This search looks for a crystal with a band gap of 1.6 eV, within 0.1 eV, among 13 crystals that contain oxygen. Each candidate is calculated separately with RPBE as implemented in ABINIT. Geometries were taken from a prior relaxation with r2SCAN. The mean atomic mass of each candidate is already known and is listed below.

| candidate | structure | mean atomic mass (u) |
|---|---|---|
| TiSi2O6 | C2 | 22.23 |
| SrTi2SnO6 | P4/mmm | 39.81 |
| MgZn2CdO4 | P3m1 | 41.43 |
| ZrTeH2O6 | R-3 | 31.68 |
| SrCaZrHfO6 | F-43m | 49.34 |
| Ti3Cd2O8 | R-3m | 38.19 |
| Ti3Zn2O8 | R-3m | 30.95 |
| Ti3ZnCdO8 | R3m | 34.57 |
| BaSrZrTiO6 | Pm | 46.00 |
| HgSnCO | R3m | 86.83 |
| KTaO3 | cubic perovskite | 53.61 |
| Ti2SnPbO6 | P4/mmm | 51.76 |
| Si2SnO6 | C2 | 30.10 |

Earlier results show that for crystals that contain oxygen the band gap is mostly smaller when the mean atomic mass is higher. The choice of candidates follows this trend.

The first candidate is Ti3ZnCdO8, with a calculated band gap of 2.1 eV.

With the value too high, the next choice is MgZn2CdO4, whose mean atomic mass of 41.43 u is higher. The calculation gives 0.3 eV.

A linear estimate from the last two results puts the target near a mean atomic mass of 36.48 u. The nearest remaining candidate is Ti3Cd2O8 (38.19 u), which yields 1.9 eV.

This is above the target, so a crystal with a higher mean atomic mass is taken next: SrTi2SnO6, with a mean atomic mass of 39.81 u. It gives 1.6 eV.

The value is within the tolerance of the target, so this is the crystal that was looked for, and four runs were needed.